The question here is at which share of In replaced by Al the lattice parameter c of In2SbP (Cm) reaches 7.402 Å, within 0.030 Å. Calculations with PBE in the unnamed plane-wave code answer it. Keep in mind that we can only run the calculations at 0, 25, 50, 75 and 100 %, so the answer has to be one of those settings.

Starting at 75 %, the value is 7.296 Å.

The value is too low, but a single run cannot show which way the setting should change. A second run at 50 % gives 7.420 Å. That is within the tolerance, so the search stops here.